## Screening crystals that contain bromine by electronic permittivity

Which of 12 crystals that contain bromine has an electronic permittivity of 5.4, within 0.2? We answer this by calculating the electronic permittivity with PBEsol in the unnamed code, one candidate after the other.

The following table gives the minimum direct gap for each candidate, as obtained in earlier calculations.

```
candidate            minimum direct gap (eV)
CdSbS2Br (C2/m)                         1.58
K2BrCl (P4/mmm)                         4.65
Pb5Br8Cl2 (P4/n)                        2.48
MgSnPbBr6 (P312)                        1.91
CsRbPb2Br6 (Pmn2_1)                     2.82
Cs5RbBr6 (P-3m1)                        4.30
K4BrCl3 (R-3m)                          4.55
Cu5BrCl4 (I4/mmm)                       1.37
Ag5BrCl4 (I4/mmm)                       2.18
RbKAl2Br8 (Cmmm)                        2.23
Cs2TiBr3Cl3 (R3m)                       1.73
Li5BrCl4 (I4/mmm)                       5.89
```

In earlier results for crystals that contain bromine, the electronic permittivity has mostly been lower where the minimum direct gap is larger, so the minimum direct gap serves as a guide for picking candidates.

The search begins with Li5BrCl4, whose electronic permittivity is 3.2. Since the value is too low, we pick Cs5RbBr6, whose minimum direct gap is smaller at 4.30 eV. The calculation gives 2.6. The result for Cs5RbBr6 moved away from the target, against the rule of thumb, so the minimum direct gap is not all that counts. The search goes on. Since the value is too low, we pick RbKAl2Br8, whose minimum direct gap is smaller at 2.23 eV. The calculation gives 3.6. The result is below the target. We move to a crystal with a smaller minimum direct gap, Cu5BrCl4 at 1.37 eV, and obtain 7.6. A straight line through the last two results puts the target at a minimum direct gap of about 1.84 eV. Of the candidates left, MgSnPbBr6 comes nearest (1.91 eV), and it gives 5.3. That settles it after five runs: this crystal is the one we were looking for.